**Which share of In replaced by Ga gives InN (wurtzite) the wanted volume per atom**

The question was at which share of In replaced by Ga the volume per atom of InN (wurtzite) reached 15.50 Å³, within 0.20 Å³. We answered it with PBEsol calculations in VASP. The available settings were 0, 25, 50, 75 and 100 %. No others could be used.

A first run at 50 % came out at 13.33 Å³. That was too low. One run did not show which way to go, so we tried 75 %. It gave 12.35 Å³. The step led away from the target. On the other side, at 25 %, we got 14.41 Å³. The last step went the right way but not far enough. The next run was at 0 %. It gave 15.50 Å³. The result was close enough to the target of 15.50 Å³. The search ended after four runs.